## Reaching a chosen band gap in LiBr (single layer) by adjusting the biaxial strain in its plane

For LiBr (single layer), the biaxial strain in its plane giving a band gap of 5.320 eV within 0.010 eV is sought through PBE+D4 calculations in VASP 6.6.1. Runs are available at 0, +0.8, +1.6 and +3.2 % and at no intermediate values.

Starting from +3.2 %, the result is 5.205 eV. An initial calculation at the limit of the range gave a value below the target. Only settings in one direction are therefore left, and +0.8 % follows with 5.352 eV. Following a straight line through the latest pair of runs points to roughly +1.32 %. The calculation at +1.6 % returns 5.301 eV. Although the target of 5.320 eV falls between the results for +0.8 % and +1.6 %, neither neighbouring setting is within the tolerance. The nearest result, 5.301 eV, comes from +1.6 %. Interpolating linearly gives an estimate of about +1.30 %.